Our aim is to tune the share of Zn replaced by Cd until the mean nearest-neighbour distance of MgZn2TeSe2 (Cmc2_1) equals 2.53 Å within 0.01 Å, with every step computed using r2SCAN in VASP 6.6.1. The calculations, however, can only be carried out at 0, 25, 50, 75 and 100 %, and at no other settings.

The first run, at 0 %, gives 2.51 Å. The first run already used a setting at one end of the available range, and its value came out too low. Only settings on one side of it are therefore left to try, so the search moves on to 25 %, which gives 2.54 Å. The result is close enough to the target value of 2.53 Å to fall within the tolerance, and the search is complete after two runs.